# Setting the volume per atom to reach a wanted pressure for As (fcc)

The task: find the volume per atom at which As (fcc) has a pressure of -4.8 GPa, give or take 0.7 GPa. Each trial is an RPBE calculation run in the unnamed plane-wave code. For this exercise, a calculation can be done at 17.376, 18.956, 19.746, 20.536, 21.325 and 22.115 Å³, but not in between or beyond these values.

Our first try is at 17.376 Å³, and it comes out at 12.3 GPa. The value so far is too high. Since a smaller volume means a higher pressure, the next setting should be 18.956 Å³. It gives 3.1 GPa. A linear estimate from the last two runs puts the target at roughly 20.31 Å³. The nearest setting we can use is 20.536 Å³, which gives -2.7 GPa. Drawing a straight line through the last two points, we expect the target near 21.11 Å³. We run the closest setting, 21.325 Å³, and get -4.8 GPa. That is close enough to the target of -4.8 GPa, and we can stop.